**Screening of crystals of space group P4/mmm that contain sulfur for a given elastic constant C13**

Among 8 crystals of space group P4/mmm that contain sulfur, we searched for one with an elastic constant C13 of 8.4 GPa to within 1.0 GPa. Each candidate was calculated in turn with LDA as implemented in VASP.

The table below lists the formation energy of each candidate, taken from earlier calculations.

```
candidate  formation energy (eV/atom)
Pb2SeS                        −0.5599
Sn2SeS                        −0.4651
BaNbSO2                       −2.5563
Cd2SeS                        −0.5140
K2TaNbS6                      −1.1289
CaNbSO2                       −2.5470
NaTaSO2                       −2.3041
Ge2SeS                        −0.2732
```

Earlier results for crystals of space group P4/mmm that contain sulfur show that those with a higher formation energy mostly have a lower elastic constant C13. This trend guides the choice of candidates.

For the first candidate, CaNbSO2, the elastic constant C13 came out as 40.7 GPa.

With the result above the target, we turned to Pb2SeS, whose formation energy of −0.5599 eV/atom is higher. It yielded 13.8 GPa.

Since the value was above the target, we chose a crystal with a higher formation energy. The choice was Ge2SeS, at −0.2732 eV/atom, which gave 7.8 GPa.

The target was reached with Ge2SeS, at 7.8 GPa.